### Selecting from crystals of space group C2/m by mean nearest-neighbour distance

We look for a crystal with a mean nearest-neighbour distance of 2.7856 Å within 0.0400 Å among 13 crystals of space group C2/m. Each candidate gets its own PBE calculation in the unnamed plane-wave code.

Each candidate comes with a known mean atomic mass, listed below.

<table>
<tr><th>candidate</th><th>mean atomic mass (u)</th></tr>
<tr><td>RbLuAg8Sb4</td><td>115.0</td></tr>
<tr><td>Ti2V2WMo</td><td>79.6</td></tr>
<tr><td>LiNbO3</td><td>29.6</td></tr>
<tr><td>HfTa2CrW2</td><td>160.0</td></tr>
<tr><td>La4NiPdO8</td><td>60.6</td></tr>
<tr><td>Bi3Sb4Br3</td><td>135.4</td></tr>
<tr><td>Fe2NiPt</td><td>91.4</td></tr>
<tr><td>Na2CO3</td><td>17.7</td></tr>
<tr><td>Na3WMo2O6</td><td>45.1</td></tr>
<tr><td>HfTi3O8</td><td>37.5</td></tr>
<tr><td>Fe2Ni2Mo</td><td>65.0</td></tr>
<tr><td>IrRu2</td><td>131.5</td></tr>
<tr><td>Hf2Nb4C3</td><td>85.0</td></tr>
</table>

Among crystals of space group C2/m, a higher mean atomic mass mostly goes with a larger mean nearest-neighbour distance, according to earlier results. This guides our choice of candidates. The first candidate is Na2CO3, and its mean nearest-neighbour distance comes out as 1.6914 Å. The result falls short of the target. Next comes Bi3Sb4Br3, whose mean atomic mass is higher at 135.4 u, and it yields 2.9691 Å. A straight line through the last two results places the target at a mean atomic mass of about 118.5 u. Among the remaining candidates, RbLuAg8Sb4 comes nearest, with 115.0 u, and gives 2.8969 Å. Fitting a straight line to the last two results places the target at a mean atomic mass of about 83.6 u. Hf2Nb4C3, at 85.0 u, is the closest of those left, and its result is 2.2068 Å. That is too low, so we take a crystal with a higher mean atomic mass: Fe2NiPt, with 91.4 u. It gives 2.5554 Å. The results so far and the search rule put the mean atomic mass of the wanted crystal between 91.4 u and 115.0 u. No untried candidate falls in that range, so the search ends without a match. The closest result belongs to RbLuAg8Sb4, with 2.8969 Å.